Finding the strain along [110] under uniaxial stress at which Si3GeC2 (I-4m2) has the desired uniaxial stress

At what strain along [110] under uniaxial stress does the uniaxial stress of Si3GeC2 (I-4m2) reach −2.7 GPa, within 0.3 GPa? This is determined by calculations with PET-OMAD-S in UPET 0.3.1. The available settings are limited to -1.6, -0.8, +0.8 and +1.6 %, and no runs can be made at other values.

The search begins at −0.8 %, with a result of −1.2 GPa. The value obtained is too high. Physically, more stretching needs more tensile stress. The search accordingly proceeds to −1.6 %, with a result of −2.7 GPa. Since this is within the tolerance, the search is closed, having taken two runs in total.